Which of 9 crystals of space group P4/mmm has an elastic constant C44 of 69.05 GPa, within 2.00 GPa? The elastic constant C44 is calculated with PBE in VASP 6.6.1, one candidate at a time.

From earlier calculations, the mean nearest-neighbour distance of every candidate is already known.

| candidate | mean nearest-neighbour distance (Å) |
|---|---|
| BaCaHf2O6 | 2.245 |
| CaZrSO2 | 2.334 |
| NaCuBr2 | 2.837 |
| LiAgCl2 | 2.733 |
| AgPt | 2.794 |
| CsCdIBr2 | 3.097 |
| TiNiSi2 | 2.601 |
| RhW | 2.755 |
| Ca6SbPCl6 | 2.866 |

Among crystals of space group P4/mmm, a larger mean nearest-neighbour distance mostly goes with a lower elastic constant C44, according to earlier results. The choice of candidate follows this. First up is Ca6SbPCl6, with a result of 17.81 GPa. The result is too low. Next is TiNiSi2, whose mean nearest-neighbour distance is smaller at 2.601 Å, and it gives 42.25 GPa. A linear estimate puts the target near a mean nearest-neighbour distance of 2.310 Å, so CaZrSO2, the nearest remaining at 2.334 Å, comes next. The result is 33.83 GPa. Contrary to the rule of thumb, CaZrSO2 lands further from the target. Mean nearest-neighbour distance alone does not decide the outcome, and the search continues. Since the value is too low, BaCaHf2O6 follows, with its smaller mean nearest-neighbour distance of 2.245 Å. The result is 68.96 GPa. Its result matches the target of 69.05 GPa within the tolerance, and the search stops after four runs.